Calculations with PET-OMAD-S in UPET 0.3.1 are carried out on 12 crystals that contain copper, one at a time, to find one with a mean nearest-neighbour distance of 2.6562 Å, within 0.0400 Å. The known values of mean atomic mass for the candidates are given below.

| candidate | mean atomic mass (u) |
|---|---|
| Al2Cu4Pt (R3m) | 72 |
| Zn2Cu4SiGeS8 (C2) | 46 |
| K2CuBiI6 (Fm-3m) | 111 |
| NaCo2CuO4 (C2/m) | 34 |
| Y4CuIr3 (Im-3m) | 124 |
| SrLuCuS3 (Cmcm) | 70 |
| CdCu5 (P6/mmm) | 72 |
| AlCuRu (I4mm) | 64 |
| Co4Cu3PtO8 (R-3m) | 47 |
| LaCuAs2 (P4/nmm) | 88 |
| ZnCuAgSnTe4 (Ama2) | 108 |
| NbCu (CsCl type) | 78 |

Among crystals that contain copper, a higher mean atomic mass has mostly been found together with a larger mean nearest-neighbour distance in earlier results, and the search is directed accordingly.

Co4Cu3PtO8 is taken as the first candidate. The calculated mean nearest-neighbour distance is 1.8774 Å. Being below the target, this result points to a crystal with a higher mean atomic mass. K2CuBiI6, whose mean atomic mass is 111 u, gives 3.0575 Å. A linear estimate from the two most recent results puts the target near a mean atomic mass of 89 u. The nearest remaining candidate is LaCuAs2 (88 u), which yields 2.7029 Å. Fitting a straight line to the last two points gives a mean atomic mass of roughly 85 u for the target. Among the candidates left, NbCu, with 78 u, is closest. Its result is 2.6765 Å. This crystal meets the criterion, and no further candidates need to be examined.